# Target density of BP (zinc blende): scan over share of B replaced by Ga

The question was at which share of B replaced by Ga the density of BP (zinc blende) would come to 3.997 g/cm³, with a tolerance of 0.020 g/cm³. Calculations with SevenNet-0 in SevenNet were used to answer it. Runs were limited to 0, 25, 50, 75 and 100 %, and the answer was sought among these settings only.

The first run, at 25 %, gave 3.466 g/cm³. Because the value was too low and one run could not tell the direction, the next run was placed at 0 %. It gave 2.982 g/cm³. From the last two runs, a linear estimate placed the target near 52 %. We used the closest available setting, 50 %, and obtained 3.774 g/cm³. Drawing a straight line through the last two results gave about 64 % for the target. The run at 75 %, the nearest possible setting, gave 3.942 g/cm³. That moved toward the target without reaching it, and we continued to 100 %, which gave 4.004 g/cm³. With this result inside the tolerance, the search was complete after five runs.